At which pressure does the volume per atom of Li2TaNbO6 (P4/m) reach 11.46 Å³, within 0.02 Å³? This was determined with PBE calculations in VASP. At 0, 1.5, 3 and 6 GPa, and at no other setting, runs could be performed.

A value of 11.57 Å³ is obtained in the first run, at 0 GPa. It is known that pressure lowers the volume per atom. With the current value too high, 3 GPa is chosen next and yields 11.35 Å³. From a straight line through the two most recent results, the target should be met at roughly 1.5 GPa. At 1.5 GPa, the nearest available setting, the result is 11.46 Å³. With this value inside the tolerance, the search is complete.